### Search over biaxial strain in the (001) plane for a target volume per atom of TiTaSi2 (Cmmm)

At which biaxial strain in the (001) plane does the volume per atom of TiTaSi2 (Cmmm) reach 14.75 Å³, within 0.02 Å³? Calculations with PBEsol in VASP answer this. Runs are possible only at -3, -2, -1 and 0 %.

The search begins at 0 %, which gives 14.90 Å³. So far the value is too high. It is known that stretching a crystal usually gives it more volume. This points to −2 % as the next setting. The result is 14.60 Å³.

The linear estimate from the last two runs is about −1.0 %. The next run uses the nearest available setting, −1 %, and gives 14.75 Å³. This is within the tolerance of the target. The search ends with three runs in total.